The aim is to identify, among 11 crystals that contain zinc, a crystal with a band gap within 0.1 eV of 0.7 eV. The band gap is obtained with r2SCAN in VASP 6.6.1 for a single candidate at a time. For each of the candidates, the formation energy is already known from previous calculations and is shown below.

```
candidate,structure,formation energy (eV/atom)
Zn4Sn4SbP7,P1,-0.2231
ZnAl2S4,I-4,-1.2122
ZnSn2O3,Cmm2,-1.3186
ZnCd3S4,Pm,-0.8275
ZnAg2SnS4,I-4,-0.5041
Zn2CdHg3Se3S3,P31m,-0.5166
ZrZnCu2Se4,Aem2,-0.7041
Zn2BeS3,R3m,-1.0207
Mg2ZnS3,P-3m1,-1.3351
Mg2Zn2SiSnO8,C2/m,-2.2992
ScZn2Al3O8,Cm,-2.9163
```

Earlier results for crystals that contain zinc show that those with a higher formation energy mostly have a smaller band gap. This guides the choice of candidates. The first candidate is Zn2BeS3, for which the band gap comes out as 3.4 eV. This is too high, so a crystal with a higher formation energy is taken next: Zn4Sn4SbP7, whose formation energy is -0.2231 eV/atom. It gives 0.7 eV. This crystal is the one sought, and the search concludes after two runs.